## Tuning the in-plane stress of WMoSe2S2 (P-6m2) by biaxial strain in the (0001) plane

The question was at which biaxial strain in the (0001) plane the in-plane stress of WMoSe2S2 (P-6m2) reaches 7.1 GPa, within 0.8 GPa. We answered it with LDA calculations in Quantum ESPRESSO. Runs were only possible at -3, -1.5, +1.5 and +3 %.

The search began at −1.5 %. The result was −4.4 GPa. Because more stretching needs more tensile stress and the last result was too low, the next setting followed directly: +3 %. Its run gave 7.4 GPa. This was close enough to 7.1 GPa, which ended the search after two runs.